## Selection by minimum direct gap from crystals that contain zinc

Candidates are taken from 12 crystals that contain zinc and calculated one by one with FLEUR at the PW91 level, until one has a minimum direct gap within 0.06 eV of 1.37 eV. Input structures: relaxed with PBEsol.

Known values of mean atomic mass for all candidates:

<table>
<tr><th>candidate</th><th>structure</th><th>mean atomic mass (u)</th></tr>
<tr><td>Mg2ZnCdO4</td><td>P4mm</td><td>36.30</td></tr>
<tr><td>ZnCd2SeS2</td><td>Imm2</td><td>72.22</td></tr>
<tr><td>MgZnO2</td><td>R-3m</td><td>30.42</td></tr>
<tr><td>LiZnP</td><td>half-Heusler</td><td>34.43</td></tr>
<tr><td>ZnO</td><td>wurtzite</td><td>40.69</td></tr>
<tr><td>ZnSnO3</td><td>R32</td><td>46.42</td></tr>
<tr><td>NaZnAs</td><td>P4/nmm</td><td>54.43</td></tr>
<tr><td>MgZn3O4</td><td>Cm</td><td>35.56</td></tr>
<tr><td>Zn3Cd3Se5S</td><td>P3m1</td><td>80.02</td></tr>
<tr><td>MgZnO2</td><td>P3m1</td><td>30.42</td></tr>
<tr><td>MgZnPbS3</td><td>P3m1</td><td>65.51</td></tr>
<tr><td>ZnPbTeSe</td><td>P3m1</td><td>119.79</td></tr>
</table>

The choice of the next candidate follows a trend seen in earlier results for crystals that contain zinc: a higher mean atomic mass mostly comes with a smaller minimum direct gap.

For Zn3Cd3Se5S, the first candidate, the calculation gives 0.65 eV.

Below target. A candidate with a lower mean atomic mass is taken: NaZnAs, mean atomic mass = 54.43 u, giving 0.48 eV.

For NaZnAs, the deviation from the target increased despite the trend in mean atomic mass. The rule of thumb does not hold in every case. Since the value is below the target, MgZnO2 (R-3m) is chosen for its lower mean atomic mass (30.42 u). Result: 3.02 eV.

A straight line through the last two results puts the target at a mean atomic mass of about 46.02 u. Of the candidates left, ZnSnO3 comes nearest, at 46.42 u, and it gives 1.32 eV.

This crystal is the one that was looked for.